# Search over biaxial strain in the (100) plane for a prescribed density in Cs2Pb2Br3Cl3 (Cm)

Target: a density of 4.71 g/cm³ (tolerance 0.01 g/cm³) for Cs2Pb2Br3Cl3 (Cm), adjusted through the biaxial strain in the (100) plane. Method: LDA, VASP. The computed settings are restricted to -1.6, -0.8, 0, +0.8 and +1.6 %.

The first run, at +0.8 %, gives 4.65 g/cm³. It is known that stretching a crystal usually lowers its density. As the value so far is too low, the next run used 0 % and yielded 4.68 g/cm³. The last two results, connected by a straight line, meet the target at about -0.80 %. At -0.8 %, the closest available setting, the result is 4.71 g/cm³. This is within the tolerance, and the search ends after three runs.